Dependence of the volume per atom of Zr2Nb2N3 (I4/mmm) on strain along [110] under uniaxial stress

The target is a volume per atom of 13.042 Å³ for Zr2Nb2N3 (I4/mmm), to within 0.009 Å³. The setting varied is strain along [110] under uniaxial stress, and each run uses PET-OMat-S in UPET. Of all possible settings, only 0, +1.2, +2.4 and +3.6 % are covered by calculations.

A first calculation at 0 % returns 12.928 Å³. So far the result is too low, and stretching a crystal usually gives it more volume. The search therefore moves to +1.2 %, which gives 12.985 Å³.

A straight line through the last two runs reaches the target at about +2.4 %. The nearest available setting is +2.4 %, which gives 13.042 Å³. That result meets the target of 13.042 Å³ within the tolerance, so no further runs are needed.